We look for the thickness of a film with (10-10) faces that brings the mean nearest-neighbour distance of PdPt2Sn6 (P-3m1) to 2.66 Å, to within 0.01 Å, with PBEsol calculations run in the unnamed plane-wave code. Runs can be done only at 3.9, 7.9, 11.8 and 15.7 Å.

Starting point: 11.8 Å, giving 2.72 Å. The result is above the target, and the direction to move is not yet known. A run at 3.9 Å gives 2.67 Å. The result is close enough to 2.66 Å, and the search ends here.